The question here is which of 13 nickel-doped crystals has a maximum gap near the Fermi level of 0.31 eV, within 0.07 eV. We calculate the maximum gap near the Fermi level one candidate at a time with r2SCAN+rVV10 in the unnamed code. Each candidate's distance to the site's neighbours is already known from earlier calculations, and the table collects them:

```
candidate,crystal structure,defect,mean distance to neighbours (Å)
Ga4CdO7,C2/c,"Ni-doped, cell of 24 atoms",1.85
BaSi2,Pnma,"Ni-doped, cell of 24 atoms",2.38
SiC,P3m1,"Ni-doped, cell of 70 atoms",1.95
PbS,rock salt,"Ni-doped, cell of 32 atoms",2.92
LiNbO3,R-3,"Ni-doped, cell of 40 atoms",2.11
HgO,P3_221,"Ni-doped, cell of 24 atoms",1.94
LiTaO3,R3c,"Ni-doped, cell of 40 atoms",1.90
BaCu2O2,I4_1/amd,"Ni-doped, cell of 30 atoms",1.81
GaN,zinc blende,"Ni-doped, cell of 32 atoms",1.94
HfS2,CdI2 type,"Ni-doped, cell of 27 atoms",2.34
LiAuF6,R-3,"Ni-doped, cell of 32 atoms",1.76
HgSe,P3_221,"Ni-doped, cell of 24 atoms",2.35
SnS2,CdI2 type,"Ni-doped, cell of 27 atoms",2.32
```

Among nickel-doped crystals, earlier results show that a larger distance to the site's neighbours mostly comes with a smaller maximum gap near the Fermi level. This guides which candidate we try next. The first candidate is Ni-doped HgO, which gives 0.73 eV. Too high. Ni-doped LiNbO3, whose distance to the site's neighbours is 2.11 Å, is larger in distance to the site's neighbours and gives 2.04 eV. With Ni-doped LiNbO3 we actually got further from the target, which the rule of thumb didn't predict. Clearly the distance to the site's neighbours doesn't decide everything. The next candidate, Ni-doped PbS, has a larger distance to the site's neighbours of 2.92 Å, chosen because the last result was too high. Its result is 0.32 eV. This result is close enough to 0.31 eV, which makes it the crystal we were after.